## Looking through crystals of space group P6_3/mmc for the right mean nearest-neighbour distance

Here is how I searched 15 crystals of space group P6_3/mmc for a mean nearest-neighbour distance of 2.508 Å, to within 0.030 Å. Each candidate was calculated separately with rev-vdW-DF2 in Quantum ESPRESSO. Here are the candidates with their mean atomic mass, which I had beforehand:

```json
[
  {"candidate": "Cr2SbP2", "mean atomic mass (u)": 57.5},
  {"candidate": "PbSe", "mean atomic mass (u)": 143.1},
  {"candidate": "MoTe2", "mean atomic mass (u)": 117.0},
  {"candidate": "InSe", "mean atomic mass (u)": 96.9},
  {"candidate": "BAs", "mean atomic mass (u)": 42.9},
  {"candidate": "BSb", "mean atomic mass (u)": 66.3},
  {"candidate": "RuS2", "mean atomic mass (u)": 55.1},
  {"candidate": "BN", "mean atomic mass (u)": 12.4},
  {"candidate": "GaP", "mean atomic mass (u)": 50.3},
  {"candidate": "TaC", "mean atomic mass (u)": 96.5},
  {"candidate": "RuSe2", "mean atomic mass (u)": 86.3},
  {"candidate": "CrSe2", "mean atomic mass (u)": 70.0},
  {"candidate": "SnC", "mean atomic mass (u)": 65.4},
  {"candidate": "HBr", "mean atomic mass (u)": 40.5},
  {"candidate": "TiS2", "mean atomic mass (u)": 37.3}
]
```

Earlier results for crystals of space group P6_3/mmc show that those with a higher mean atomic mass mostly have a larger mean nearest-neighbour distance, so I used that to guide my choice.

The first crystal I calculated was GaP, which gave 2.256 Å.

As the last result was too low, the search moved to a higher mean atomic mass and took CrSe2 (70.0 u), giving 2.423 Å.

Joining the last two results with a straight line, I expected the target at a mean atomic mass of roughly 80.0 u. So I took RuSe2 (86.3 u) and got 2.495 Å.

That makes this the crystal I was after, matching 2.508 Å closely enough.